Among 12 crystals that contain lead, one with a shear modulus of 12 GPa, within 3 GPa, is sought. Calculations with r2SCAN+rVV10 in VASP 6.6.1 are run one candidate at a time. The volume per atom of every candidate is known from earlier calculations. We list them below.

<table>
<tr><th>candidate</th><th>volume per atom (Å³)</th></tr>
<tr><td>PbS (NiAs type)</td><td>26.6</td></tr>
<tr><td>PbSe (P6_3mc)</td><td>32.0</td></tr>
<tr><td>SnPb3O6 (R3)</td><td>16.6</td></tr>
<tr><td>Ba2ZrPbO6 (I4/m)</td><td>15.1</td></tr>
<tr><td>PbBr2 (P3m1)</td><td>35.2</td></tr>
<tr><td>Si7Pb (I-42m)</td><td>22.0</td></tr>
<tr><td>MgPbO2 (P4mm)</td><td>17.2</td></tr>
<tr><td>HgPbTe2 (P4/mmm)</td><td>31.1</td></tr>
<tr><td>SrTi2PbO6 (Fm-3m)</td><td>12.0</td></tr>
<tr><td>PbF2 (fluorite)</td><td>17.1</td></tr>
<tr><td>Sc3PbB (Pm-3m)</td><td>20.4</td></tr>
<tr><td>SnPbBr4 (R-3m)</td><td>34.3</td></tr>
</table>

We choose candidates using a trend in earlier results for crystals that contain lead. In these, the shear modulus is mostly lower when the volume per atom is larger. The search begins with Sc3PbB. Its shear modulus is 73 GPa. This is too high, so the next candidate has a larger volume per atom: PbBr2, with 35.2 Å³. It gives 7 GPa. A straight line through the last two points suggests a volume per atom of about 34.1 Å³. The candidate left that comes nearest is SnPbBr4, with 34.3 Å³. It gives 7 GPa. The result is below the target. The next choice is HgPbTe2, with a smaller volume per atom of 31.1 Å³. It gives 17 GPa. A linear estimate from the last two results gives a volume per atom of about 32.7 Å³. The closest remaining candidate is PbSe, at 32.0 Å³. It gives 12 GPa. The result is close enough to the target of 12 GPa. This crystal is the answer, found after five runs.